Target: a lattice parameter a of 5.526 Å for Rb5Ca2As3 (I4/mmm), within 0.006 Å, set by share of Rb replaced by Cs. Runs use PBE in the unnamed plane-wave code. Calculations are available only at 0, 20, 60, 80 and 100 %.

A first run at 20 % yields 5.454 Å.
The result falls short of the target, and one run cannot show the way, so a run at 60 % follows. It yields 5.471 Å.
Right direction, too short a step. The next run, further on at 100 %, gives 5.524 Å.
This meets the target within the tolerance, and no further runs are needed.

The following table collects each run described, in chronological order.

```
share replaced (%)  a (Å)
20                  5.454
60                  5.471
100                 5.524
```